From 12 crystals of space group Cm, a crystal with a mean nearest-neighbour distance of 2.89 Å, within 0.03 Å, was sought. Each candidate was calculated individually with rev-vdW-DF2 in VASP.

For all candidates, the mean atomic mass had been determined previously. The values are listed below.

```
candidate    mean atomic mass (u)
Ge7SnSe8                    78.68
Ge6Sn2SeS7                  61.04
B3PN2                       15.24
TiMoSnS6                    50.54
Bi5SbTe2S7                 109.75
Mo4Te2SeS5                  73.19
Sn2BiSb3Te8                130.89
BiP5                        60.64
WSeS                        98.29
GeSb2Te3Se                 111.13
Sn8TeO7                     74.33
GaInTe2                    109.94
```

Among crystals of space group Cm, earlier results showed that the mean nearest-neighbour distance was mostly larger where the mean atomic mass was higher, and candidates were chosen accordingly.

For Sn2BiSb3Te8, the first crystal calculated, the result was 3.08 Å.

The next candidate, GaInTe2, was chosen for its lower mean atomic mass of 109.94 u, because the previous value was too high. It gave 2.72 Å.

The straight line through the previous two results reached the target at a mean atomic mass of about 119.83 u. Among those left, GeSb2Te3Se was nearest, at 111.13 u, and its result was 2.90 Å.

With this result, the crystal that was looked for had been found.